The question was which of 13 crystals of space group I4/mmm that contain phosphorus reaches a linear thermal expansion coefficient at 300 K of 15.1 ×10⁻⁶/K within 0.3 ×10⁻⁶/K, and we answered it by calculating one candidate at a time with PBEsol in VASP 6.6.1. Earlier calculations provide the formation energy for the candidates, as summarised in the table.

| candidate | formation energy (eV/atom) |
|---|---|
| LaNi2P2 | -1.084 |
| BaZn2P2 | -0.669 |
| BaIr2P2 | -0.898 |
| CaRu2P2 | -0.975 |
| SrPd2P2 | -0.894 |
| CaPd2P2 | -0.917 |
| YRu2P2 | -1.109 |
| BaRh2P2 | -1.032 |
| CaNi2P2 | -0.942 |
| LaRu2P2 | -1.090 |
| YNi2P2 | -1.127 |
| LaFe2P2 | -1.090 |
| LiCu2P2 | -0.361 |

Among crystals of space group I4/mmm that contain phosphorus, a higher formation energy has mostly gone with a larger linear thermal expansion coefficient at 300 K in earlier results, and this guides which candidate to try. The search began with CaNi2P2, with a result of 12.8 ×10⁻⁶/K. This is too low, so we turned to a crystal with a higher formation energy: SrPd2P2, whose formation energy is -0.894 eV/atom, gives 15.2 ×10⁻⁶/K. This is within the tolerance, so the crystal sought has been found after two runs.